The strain along [0001] under uniaxial stress is sought at which the minimum direct gap of ZnO (wurtzite) comes to 0.715 eV, to within 0.004 eV. Runs use PBE with the unnamed plane-wave code. The answer is limited to the computed settings, which are -1.2, 0, +1.2 and +2.4 %.

Starting at 0 %, the run gives 0.744 eV. The value lies above the target, and a probe at +1.2 % follows to find the direction. It returns 0.715 eV. The result meets the target of 0.715 eV within the tolerance. The search is complete.